The goal is an electron affinity of 3.65 eV, with a tolerance of 0.05 eV, among 11 films that contain tellurium. We work through them one by one with revPBE calculations in SIESTA. Before these calculations, the crystal structures had already been relaxed with PBEsol.

Earlier calculations give us the band gap for each candidate. They are collected here:

| candidate | crystal structure | film | band gap (eV) |
|---|---|---|---|
| AgInTe2(11-20) | R3m | 4.4 Å | 0.82 |
| GeTe(11-20) | R3m | 12.5 Å | 0.63 |
| Pb4TeSe3(100) | C2/m | 7.1 Å | 0.33 |
| CdHgTeS(11-20) | R3m | 4.4 Å | 2.11 |
| Cd3TeSeS(11-20) | P3m1 | 8.7 Å | 1.71 |
| Pb5Te3Se2(010) | C2/m | 12.6 Å | 1.01 |
| Ag2Te(010) | P2_1/c | 6.6 Å | 0.58 |
| Mg6Te5Se(10-10) | P-3m1 | 7.1 Å | 1.13 |
| ZnHgTeSe(11-20) | R3m | 4.3 Å | 2.04 |
| MnCdTe2(11-20) | P-3m1 | 4.1 Å | 0.66 |
| Ge2Sb2Te5(010) | Cm | 6.0 Å | 0.48 |

Among films that contain tellurium, a larger band gap has mostly gone with a smaller electron affinity in earlier results, so we can use the band gap as a guide. So we try Pb5Te3Se2(010) first, and the electron affinity is 3.33 eV. The value is below the target, so we move to MnCdTe2(11-20), with its smaller band gap of 0.66 eV. It gives 4.38 eV. If we draw a straight line through the last two points, the target sits at a band gap near 0.90 eV. The closest remaining candidate is AgInTe2(11-20), at 0.82 eV, which gives 3.62 eV. This is close enough to the target of 3.65 eV, so the search can stop with this crystal.